This search concerns BN (single layer): which biaxial strain in its plane brings its minimum optical phonon frequency to 711.2 cm⁻¹, within 0.8 cm⁻¹? Each run is a calculation with GFN1-xTB in tblite. Runs may be made at 0, +0.75, +1.5 and +2.25 %. No other settings are possible.

A first run is made at 0 %. It gives 695.3 cm⁻¹. Since the first run was made at an extreme setting and returned a value that was too low, the search can continue in one direction only. The next run used +0.75 % and gave 701.8 cm⁻¹. Drawing a straight line through the last two results places the target at about +1.83 %. The run is made at +1.5 %, the nearest setting, and gives 707.1 cm⁻¹. The last two runs, joined by a straight line, point to about +2.08 %. At +2.25 %, the nearest setting available, the result is 711.3 cm⁻¹. This value meets the tolerance, and no further runs are needed.